**Matching a required band gap on the k-point mesh within a set of crystals that contain germanium**

The question is which of 10 crystals that contain germanium has a band gap on the k-point mesh of 1.12 eV, within 0.07 eV. The band gap on the k-point mesh is calculated for one candidate at a time with PBE+U in VASP. Gaps under 0.1 eV are given as zero. Already known for each candidate is the mean atomic mass, as listed here:

| candidate | structure | mean atomic mass (u) |
|---|---|---|
| Li2CrGeO5 | Pmn2_1 | 24 |
| Ba2CoGe2O7 | P-42_1m | 49 |
| Gd2AgGe3 | Fmmm | 107 |
| MnCdGeO5 | C2/c | 40 |
| EuDyCoGe2 | C2/m | 104 |
| KCrGeO4 | P2_13 | 33 |
| Gd4Ga6FeGe6 | Im-3m | 91 |
| LiGd2SiGe2 | Pnnm | 82 |
| EuMgGe | Pnma | 83 |
| Fe6PtGe2O9 | I-42m | 46 |

Earlier results for crystals that contain germanium indicate that those with a higher mean atomic mass mostly have a smaller band gap on the k-point mesh, and the choice was guided by this. A first calculation for MnCdGeO5 yields 0.74 eV. The value is too low. A candidate with a lower mean atomic mass, Li2CrGeO5 at 24 u, was calculated next and yields 1.08 eV. This is therefore the crystal that was being looked for, with the target of 1.12 eV met within tolerance.